Here the pressure is varied until the density of LiBr (rock salt) comes to 4.171 g/cm³, allowing 0.060 g/cm³ either way. Each run is a PBEsol calculation in VASP 6.6.1. Only the following settings can be run: 0, 5, 10 and 15 GPa.

The first run, at 0 GPa, gives 3.643 g/cm³. So far the result is too low, and because pressure raises the density, the search moves to 5 GPa. That run gives 4.147 g/cm³. That counts as a match for the target, and the search is finished after two runs.